At what biaxial strain in its plane does the band gap of SnSe2 (single layer) come to 1.694 eV, within a tolerance of 0.010 eV? This is settled by calculations at the GLLB-SC level in GPAW. The geometries used here are those obtained from an earlier relaxation with PBE. Calculations are, however, available only at -1.2, 0, +1.2 and +2.4 %, so the answer must be drawn from these settings alone.

The calculation at +1.2 % returns 1.619 eV. To learn how the value responds, a second calculation is carried out at −1.2 %, the first having come out too low. It yields 1.460 eV. A straight line through the last two runs reaches the target at about +2.3 %. The nearest available setting is +2.4 %, which gives 1.696 eV. With the target met to within the tolerance, nothing further is required.